Target: a lattice parameter a of 5.2322 Å for Ni3PtSi4 (Pm), tolerance 0.0030 Å. Variable: pressure. Calculations: PBE in VASP 6.6.1. Runs are available only at the following settings: 0, 2.5, 5 and 7.5 GPa.

At 0 GPa, the first result is 5.2788 Å. The current value is too high. Since pressure usually shortens the lattice parameters, the next run uses 2.5 GPa. It gives 5.2544 Å. By a linear estimate, the target lies at about 4.8 GPa. Running at the nearest available setting, 5 GPa, gives 5.2313 Å. The result meets the target of 5.2322 Å within tolerance. The search ends after three runs.